This search varies the biaxial strain in the (001) plane for Ca2H2BrCl (P4mm). The target is an electronic permittivity of 3.920, give or take 0.006. The calculations use PBE+D3(BJ) in VASP 6.6.1. The runs are limited to -3, -2, -1 and 0 %.

A run at 0 % comes first. It gives 3.986.

The first run sat at the edge of the available settings. Its value came out too high. All remaining candidates lie on one side, and -2 % is next. It yields 3.931.

The last step went the right way but not far enough. The next run goes further, to -3 %. It gives 3.902.

The target of 3.920 lies between the results for -3 % and -2 %. Neither result is within the tolerance. The closer one is -2 %, with 3.931. A straight line between the two results reaches the target at about -2.4 %.